# Finding the strain along [001] under uniaxial stress that gives MnSiN2 (P3m1) a desired mean nearest-neighbour distance

We next determine the strain along [001] under uniaxial stress that gives MnSiN2 (P3m1) a mean nearest-neighbour distance of 1.7701 Å, within 0.0010 Å, through a series of SevenNet-0+D3(BJ) calculations in SevenNet 0.13.0. Runs are available at -4.5, -3, -1.5 and 0 % and at no other settings.

A first run at −1.5 % returns 1.7751 Å. The value so far is too high. Since stretching a crystal usually moves its atoms apart, the next run moved to −3 %, which gave 1.7706 Å. The result falls within the tolerance, so this setting is the one we keep.